In this exercise, the volume per atom of 11 crystals that contain yttrium is calculated one candidate at a time, using SevenNet-0 in SevenNet, until one comes within 0.60 Å³ of 13.12 Å³. Each candidate is listed below together with its mean atomic mass, which is known in advance.

| candidate | structure | mean atomic mass (u) |
|---|---|---|
| YNi4B | P6/mmm | 55.7 |
| Y3Sc2BN6 | Cm | 37.6 |
| YMnSi | P4/nmm | 57.3 |
| Y2Sc2InN5 | I4/mmm | 45.3 |
| Y2Si2O7 | Fd-3m | 31.5 |
| Y4NbBi2SbO14 | C2/m | 55.1 |
| Y2HfO5 | Cmcm | 54.5 |
| Y2BeP2S | P-6m2 | 46.8 |
| Y5Ge3 | P6_3/mcm | 82.8 |
| LuYGa2O6 | P4/mmm | 49.9 |
| YGa3Te4 | I422 | 101.1 |

In earlier results for crystals that contain yttrium, crystals with a higher mean atomic mass have usually had a larger volume per atom. The search makes use of this trend. Our first candidate, Y5Ge3, gives 25.46 Å³. This is too high, so the next candidate should have a lower mean atomic mass: Y2Sc2InN5, with 45.3 u. It gives 13.24 Å³. That matches the target of 13.12 Å³ within the tolerance, and the search is complete after two runs.